Task: find the pressure that brings the density of ZrSi2 (Cmcm) to 5.29 g/cm³. The result may deviate by 0.05 g/cm³. We compute with PBEsol in the unnamed plane-wave code. Only the following settings can be computed: -2, -1, 0, 0.9, 2.1, 4.5, 9, 15 and 30 GPa.

We start at 4.5 GPa. The result is 5.16 g/cm³. The value so far is too low. We know that pressure raises the density. The next setting is therefore 30 GPa. It gives 5.89 g/cm³. A linear estimate puts the target at about 9.04 GPa. The closest setting we can use is 9 GPa. This yields 5.31 g/cm³. This is close enough. The search is complete after three runs.